The aim is a mean nearest-neighbour distance of 2.6502 Å for Hf4PtSi3 (Pm), within 0.0030 Å, and the setting to vary is the biaxial strain in the (001) plane. Each run is a PBE calculation in VASP 6.6.1. For this question I work with the settings 0, +1.5, +3 and +4.5 % only, because those are the ones at which a run can be done.

My first calculation is at 0 %. It gives 2.6069 Å. Since the value is too low and stretching a crystal usually moves its atoms apart, I shift to +3 %. The result there is 2.6511 Å. The result lies within the tolerance of the target, so I am done after two runs.